A screen of crystals that contain lanthanum by formation energy

Out of 16 crystals that contain lanthanum, which one has a formation energy of -3.0035 eV/atom (within 0.1000 eV/atom)? To find out, we calculated the formation energy for the candidates one after the other, using r2SCAN in VASP. Here are the volumes per atom of all the candidates, as found in earlier calculations.

| candidate | volume per atom (Å³) |
|---|---|
| La2HfPbO6 (P4/mmm) | 15.3 |
| Cs2NaLaCl6 (Fm-3m) | 33.2 |
| LaI2 (fluorite) | 40.2 |
| Ba2LaCu3O7 (Pmmm) | 13.8 |
| La6Ag2SiGeS14 (P3) | 23.2 |
| La2TiNiO6 (Fm-3m) | 11.9 |
| LaYO3 (R-3c) | 15.4 |
| LaYSi2O7 (C2) | 13.7 |
| La2Pd4AsP3 (Amm2) | 18.1 |
| KLaZrSnO6 (I-4) | 13.6 |
| La4MgIn3Ag8 (Pm-3m) | 23.4 |
| NaLaHfNbO6 (F-43m) | 13.2 |
| La2TaN3O (Immm) | 14.9 |
| NaLaTi2O6 (Fm-3m) | 11.6 |
| La4BiSbO4 (P4/mmm) | 23.3 |
| LaRhGe3 (I4mm) | 19.8 |

Earlier results for crystals that contain lanthanum show that those with a larger volume per atom mostly have a higher formation energy. We used this to guide which candidate to try.

For La4MgIn3Ag8, our first candidate, we get a formation energy of -0.3736 eV/atom. Since this is too high, the next candidate should have a smaller volume per atom. We chose NaLaTi2O6 (11.6 Å³) and got -3.3437 eV/atom. Drawing a straight line through the two latest results, we expect the target near a volume per atom of 13.0 Å³. The closest remaining candidate is NaLaHfNbO6 at 13.2 Å³, which gives -3.2311 eV/atom. The value is below the target, so we picked La2TaN3O, which has a larger volume per atom (14.9 Å³). Its result is -2.0748 eV/atom. This is higher than we want, so we went to KLaZrSnO6, whose volume per atom of 13.6 Å³ is smaller. We get -2.9665 eV/atom. This matches -3.0035 eV/atom within the tolerance, so the search is over.